For Ba3Sc2S6 (I4/mmm), the goal is a formation energy of -2.044 eV/atom within 0.004 eV/atom, and the share of Ba replaced by Sr that gives it is sought through PBEsol calculations in Quantum ESPRESSO. Runs are possible at 0, 33.3, 66.7 and 100 % only, so the answer has to be one of these settings.

At 100 %, the first run yields -2.012 eV/atom. With the first setting already at the limit of the range and its result too high, every remaining candidate lies on one side. Next in line is 66.7 %, with a result of -2.043 eV/atom. This is within the tolerance, and the search ends after two runs.